To find which of 12 crystals of space group R3m that contain oxygen comes within 10 cm⁻¹ of a maximum zone-centre phonon frequency without LO shift of 518 cm⁻¹, I ran PBE in the unnamed code for one candidate at a time. Below is the mean nearest-neighbour distance of each candidate, taken from earlier calculations.

```
candidate  mean nearest-neighbour distance (Å)
ZnGaTlO4                                 2.024
HgSiSnO                                  2.248
HgGeSnO                                  2.284
BaMgTi2O6                                1.960
Sc2CO                                    2.101
AlInCdO4                                 2.016
BaCaTi2O6                                2.014
Ga2CO                                    1.986
ZnInTlO4                                 2.104
BaTiO3                                   2.052
ZnAlTlO4                                 1.979
RbLuSO                                   2.615
```

In earlier results for crystals of space group R3m that contain oxygen, the maximum zone-centre phonon frequency without LO shift was mostly lower where the mean nearest-neighbour distance was larger. I took this as the guide for the search.

I started with BaTiO3. Its maximum zone-centre phonon frequency without LO shift comes out as 541 cm⁻¹. Above the target. ZnInTlO4 has a larger mean nearest-neighbour distance, 2.104 Å, and gives 550 cm⁻¹. Contrary to expectation from mean nearest-neighbour distance, the result for ZnInTlO4 lies further from the target. The search continues with another candidate. Since the value is too high, the next choice is HgSiSnO, whose mean nearest-neighbour distance is larger at 2.248 Å. The result is 521 cm⁻¹. HgSiSnO gives 521 cm⁻¹, which meets the target. The search took three runs.